For ZnCoO2 (P3m1), the aim is a volume per atom of 11.734 Å³, within 0.007 Å³, and the quantity to be varied is the biaxial strain in the (0001) plane. The calculations were carried out at the rigid-ion Morse level in LAMMPS. Calculations are, however, available only at -0.75, 0, +0.75 and +1.5 %, so the answer must be drawn from these settings alone.

A first calculation at +1.5 % produces 11.872 Å³. Because stretching a crystal usually gives it more volume, a value that is too high indicates which side of the range to explore. The next run, at +0.75 %, yields 11.843 Å³. Continuing in the same direction to 0 %, one obtains 11.794 Å³. Drawing a straight line through the two most recent results, one expects the target at roughly -0.92 %. At -0.75 %, the nearest available setting, the value is 11.732 Å³. The target of 11.734 Å³ is reached at -0.75 %, with a value of 11.732 Å³, after four runs.